Here we want to know what share of Ga replaced by Al brings the lattice parameter c of Ga5InAs6 (P3m1) to 20.04 Å, within a tolerance of 0.02 Å. Each step is a calculation with GFN1-xTB using tblite 0.8.0. You cannot pick any value you like here. Runs are possible at 0, 20, 60 and 80 %, and at no other settings.

Our first try is at 60 %, and it gives 19.80 Å. That is too low. With only one run, we do not yet know which way to go, so a second run is made at 20 %. It gives 20.04 Å. Since this lies within the tolerance, no further runs are needed.